Setting the mean nearest-neighbour distance of Ge (diamond) with the share of Ge replaced by Si: a worked example

Here is our question. At which share of Ge replaced by Si does the mean nearest-neighbour distance of Ge (diamond) reach 2.4001 Å, within 0.0050 Å? We answer it with PET-OMAD-S calculations in UPET. Only the following settings can be chosen for a run: 0, 12.5, 50, 87.5 and 100 %.

The first run is at 100 %. It gives 2.3529 Å. A result that is too low at the outermost setting leaves only one direction open. The subsequent run therefore used 87.5 %, for which the value was 2.3592 Å. We moved in the right direction, but not far enough. The next run is further on, at 50 %. It gives 2.3970 Å. That is what we wanted. The target of 2.4001 Å is reached within the tolerance, and the search ends after three runs.